**Matching a given Young's modulus among crystals of space group Pm**

Among 15 crystals of space group Pm, the one with a Young's modulus of 40.11 GPa, within 6.00 GPa, is sought. Candidates are calculated one after another with SevenNet-l3i5+D3(BJ), using SevenNet 0.13.0.

The table below lists the mean nearest-neighbour distance of each candidate as obtained in earlier calculations.

| candidate | mean nearest-neighbour distance (Å) |
|---|---|
| GaInSe2 | 2.527 |
| Ge3Sn3N8 | 1.902 |
| Si3Ge2SnN8 | 1.786 |
| La3YO6 | 2.348 |
| WMo3Te2SeS5 | 2.465 |
| SiGePb2O8 | 1.932 |
| GaIn3Se3S | 2.534 |
| TiPtSe2S2 | 2.430 |
| Gd3YSc4O12 | 2.126 |
| Hf2PS2Cl | 2.522 |
| W3MoTe2Se6 | 2.568 |
| Li2C2SN2O | 1.454 |
| InBi2SbTe4S2 | 2.870 |
| Bi2Sb2Te5Se | 2.958 |
| MgZn2CdO4 | 2.006 |

Earlier results for crystals of space group Pm show that a larger mean nearest-neighbour distance mostly goes with a lower Young's modulus. This tendency guided the choice of candidates.

The search begins with Hf2PS2Cl, which gives 50.87 GPa.

The value exceeds the target. The next candidate therefore has a larger mean nearest-neighbour distance: W3MoTe2Se6, at 2.568 Å, which gives 48.91 GPa.

The result lies above the target, so InBi2SbTe4S2, whose mean nearest-neighbour distance is larger at 2.870 Å, is calculated next. It yields 42.45 GPa.

This crystal is therefore the one sought.